The biaxial strain in the (001) plane that gives Ga3AlAs4 (P-4m2) a chosen band gap

This entry records a search for the biaxial strain in the (001) plane at which Ga3AlAs4 (P-4m2) attains a band gap of 1.235 eV to within 0.020 eV, using r2SCAN+D3(BJ) in the unnamed code. Calculations for this entry are available only at -1, 0, +1 and +2 %.

The search begins at 0 %, where the result is 1.390 eV. That is above the target, but one run alone does not reveal the direction to take. A second run at -1 % yields 1.440 eV. That moved away from the target. Going to the other side, to +1 %, gives 1.240 eV. This meets the target of 1.235 eV within the tolerance, and the search is complete.